Tuning the density of ZnPbTe2 (I4/mcm) by pressure

To establish the pressure that gives ZnPbTe2 (I4/mcm) a density of 7.723 g/cm³, within 0.060 g/cm³, a series of CHGNet 0.3.0 calculations is run in the chgnet package. Calculations are available only at 0, 2, 4 and 8 GPa.

The search begins at 0 GPa, where the result is 7.331 g/cm³. The value obtained so far is too low. Since pressure raises the density, the next setting is 4 GPa, which gives 8.119 g/cm³. A straight line through the last two runs reaches the target at about 2.0 GPa. The nearest available setting lies at 2 GPa, where the result is 7.736 g/cm³. The result meets the target of 7.723 g/cm³ within the tolerance, so the search stops after three runs.